Goal: find, among 9 crystals that contain oxygen, a crystal whose mean nearest-neighbour distance is 1.76 Å give or take 0.02 Å. Method: r2SCAN, code: VASP 6.6.1, one crystal per run.

Below is the mean atomic mass of each candidate, known before the search starts.

| candidate | mean atomic mass (u) |
|---|---|
| TaVO4 (P-4m2) | 49.31 |
| ZrNbPb2O6 (R3m) | 69.45 |
| Ba4ZnCu2HgO8 (I4/mmm) | 66.90 |
| Li2BiAsO6 (P4/m) | 39.38 |
| RbSbO3 (cubic perovskite) | 51.05 |
| HfIn2Cu2SnO8 (Imm2) | 55.85 |
| ZrSiO4 (P321) | 30.55 |
| HfTaSnO6 (Imm2) | 63.79 |
| Al2Si2O7 (C2/c) | 20.19 |

For crystals that contain oxygen, earlier results show a mean nearest-neighbour distance that is mostly larger where the mean atomic mass is higher. We let this guide which candidate to try.

First up is TaVO4, with a result of 1.99 Å. Above target, so we go to ZrSiO4, whose mean atomic mass is lower at 30.55 u. Result: 1.75 Å. This is within the tolerance, so the search ends with this crystal after two runs.